### SiO2 (P6_3/mmc) and share of Si replaced by Ge: a step-by-step search for a wanted mean nearest-neighbour distance

Our question is at what share of Si replaced by Ge the mean nearest-neighbour distance of SiO2 (P6_3/mmc) reaches 1.610 Å, allowing a tolerance of 0.004 Å. To answer it, we run calculations with MACE-MPA-0+D3(BJ) in MACE. Only 0, 25, 50, 75 and 100 % are available as settings for the runs, and any answer must be chosen from among them.

Our first calculation, at 75 %, yields 1.678 Å.
So far the result is too high. With only one point we do not know which way the setting should move, so a second run at 25 % follows, giving 1.621 Å.
The value moved toward the target without reaching it, so we take a further step to 0 %. The result is 1.611 Å.
The result lies within the tolerance, which means the search is finished. Reaching 1.610 Å took three runs.